This search concerns SiO2 (rutile). We want its band gap to come to 8.295 eV, within 0.030 eV, by choosing the biaxial strain in the (100) plane. Each setting is calculated with G0W0@PBE in VASP. These calculations start from structures relaxed with PBEsol. Settings in between cannot be run. The allowed settings are -1, -0.5, 0, +0.5 and +1 %.

The first run is at -1 %. It gives 8.449 eV. The first run sits at one end of the available settings. Its value is too high. Settings on one side remain to be tried. Next comes 0 %, with a result of 8.168 eV. A linear estimate from the last two runs points to about -0.45 %. We take the nearest setting, -0.5 %. The result is 8.303 eV. The value lies within the tolerance. We stop after three runs.